This section searches 11 crystals that contain hydrogen for a band gap of 6.779 eV ± 0.200 eV. Calculations use mBJ in VASP 6.6.1, one candidate at a time. Input structures: relaxed with PBEsol.

Mean atomic mass is already known for each candidate:

```json
[
  {"candidate": "NaGaH4", "structure": "P4_2/nmc", "mean atomic mass (u)": 16.12},
  {"candidate": "KInH2Se2", "structure": "Pm", "mean atomic mass (u)": 52.31},
  {"candidate": "AlHO2", "structure": "Pnnm", "mean atomic mass (u)": 15.00},
  {"candidate": "Ag2H2SO", "structure": "Pm", "mean atomic mass (u)": 44.30},
  {"candidate": "TiCdH2O4", "structure": "Pm", "mean atomic mass (u)": 28.29},
  {"candidate": "Ba2Na2H3F3", "structure": "P-4m2", "mean atomic mass (u)": 38.07},
  {"candidate": "Li2H2SeO5", "structure": "P2_1", "mean atomic mass (u)": 17.49},
  {"candidate": "Cs4H4Se3SO16", "structure": "P1", "mean atomic mass (u)": 37.88},
  {"candidate": "NaHO", "structure": "Pbcm", "mean atomic mass (u)": 13.33},
  {"candidate": "CdH2O2", "structure": "Cm", "mean atomic mass (u)": 29.28},
  {"candidate": "CsHSeO4", "structure": "P2_1/c", "mean atomic mass (u)": 39.55}
]
```

Trend used for selection, valid for crystals that contain hydrogen: a higher mean atomic mass usually goes with a smaller band gap, according to earlier results.

The search starts with KInH2Se2, which gives 0.357 eV.

This is too low, so a crystal with a lower mean atomic mass is next: NaGaH4, with 16.12 u. It gives 6.038 eV.

Since the value is below the target, NaHO is chosen for its lower mean atomic mass (13.33 u). Result: 6.801 eV.

Search complete: this crystal meets 6.779 eV.